# Finding a crystal with a chosen density of states near the Fermi level among crystals of two elements

Which of these 9 crystals of two elements has a density of states near the Fermi level of 0.89 states/eV per atom, within 0.05 states/eV per atom? We calculate the density of states near the Fermi level for one candidate at a time, using r2SCAN+D4 in the unnamed code. From earlier calculations we already know the volume per atom of each candidate. Here they are:

```
candidate,volume per atom (Å³)
KP3 (I4/mcm),46.299
ThB6 (Pm-3m),9.822
LaO2 (I4/mmm),13.540
CuS (P4_2/mmc),17.589
In2Au (antifluorite),23.320
LaHg (CsCl type),29.350
Al3Cu2 (P-3m1),14.370
LaH2 (fluorite),14.917
Th2Ga (I4/mcm),27.392
```

To choose well, we use what earlier results show for crystals of two elements, namely that a larger volume per atom mostly comes with a higher density of states near the Fermi level.

We begin with In2Au, and the result is 0.33 states/eV per atom. Since the result is too low, the next candidate should have a larger volume per atom. We take LaHg (29.350 Å³) and get 1.40 states/eV per atom. The linear estimate from the last two results is a volume per atom of about 26.476 Å³. Among those left, Th2Ga is nearest at 27.392 Å³, and its result is 0.87 states/eV per atom. That is the crystal we wanted. The search ends here.